**The minimum direct gap of crystals that contain phosphorus: selecting a candidate with a desired value**

To find a crystal with a minimum direct gap of 2.29 eV, within 0.04 eV, among 9 crystals that contain phosphorus, the candidates are calculated successively with G0W0@PBE in VASP 6.6.1. Prior to these calculations, all structures were relaxed with PBE.

For each candidate, the mean atomic mass is already available and is listed below.

\begin{tabular}{lr}
\hline
candidate & mean atomic mass (u) \\
\hline
Al3GaSb2P2 (P-4m2) & 57 \\
Al3GaAs2P2 (Pmm2) & 45 \\
Al3Ga3AsP5 (P1) & 43 \\
BaLiP (P-6m2) & 58 \\
Sc2BeP2Te (P-6m2) & 48 \\
B2PN (P3m1) & 17 \\
GaBP2 (R3m) & 36 \\
GaInP2 (R3m) & 62 \\
Ga3InAs3P (Pmm2) & 72 \\
\hline
\end{tabular}

Among crystals that contain phosphorus, a higher mean atomic mass has in earlier results mostly gone together with a smaller minimum direct gap. The search draws on this tendency. The first candidate is Al3GaAs2P2, for which the minimum direct gap comes out as 2.08 eV. Being too low, this value points to a crystal with a lower mean atomic mass. Al3Ga3AsP5, with 43 u, is calculated next and gives 2.28 eV. This crystal thus satisfies the criterion, and the search ends here.